**Choice of pressure for a required mean nearest-neighbour distance in GeBi3SbTe7 (P3m1)**

For GeBi3SbTe7 (P3m1), which pressure gives a mean nearest-neighbour distance of 3.0578 Å within 0.0030 Å? Calculations with rev-vdW-DF2 in VASP answer this. Runs are possible at 0, 1, 2 and 4 GPa only.

Run 1 at 0 GPa gives 3.0711 Å. It is known that pressure usually brings the atoms closer together. The value is too high, so 2 GPa is the next setting. It gives 3.0431 Å. By a straight line through the last two results, the target lies at about 1.0 GPa. Closest setting: 1 GPa. It gives 3.0566 Å. The result is close enough to 3.0578 Å. The search ends here, after three runs.